We want to find which of 13 crystals that contain germanium has an effective hole mass of 1.7 mₑ, within 0.2 mₑ. We calculate the effective hole mass for one candidate at a time with r2SCAN in the unnamed code. We first relax all structures with PBE and then carry out the calculations on them. Earlier calculations give the band gap of each candidate, as listed below.

| candidate | band gap (eV) |
|---|---|
| Na4SiGeO6 (Cm) | 3.830 |
| CaGe2O5 (P-1) | 3.030 |
| Na4SiGeS5O (Cm) | 2.637 |
| ZnCdGe2O4 (Cm) | 1.248 |
| Mg4Ti2SiGeO12 (R3) | 3.714 |
| Zr2HfGeS8 (Pmm2) | 0.422 |
| Na4SiGeS6 (Cm) | 2.651 |
| Si7Ge8Sn (Cm) | 0.595 |
| Sc2Ge2Te5 (Cm) | 0.890 |
| GeSn2Te2Se (P3m1) | 0.503 |
| Si6GeC7 (R3m) | 2.034 |
| ZrHfSiGeO8 (Cm) | 4.261 |
| GeSnTeSe (R3m) | 0.534 |

To choose the next candidate, I rely on earlier results for crystals that contain germanium: those with a larger band gap mostly have a larger effective hole mass. Our first calculation treats Si6GeC7 and gives an effective hole mass of 0.6 mₑ. This is below the target, so we pick a crystal with a larger band gap next: Na4SiGeS6, with a band gap of 2.651 eV. It gives 1.5 mₑ. The result falls within the tolerance, so this is the crystal the search is after.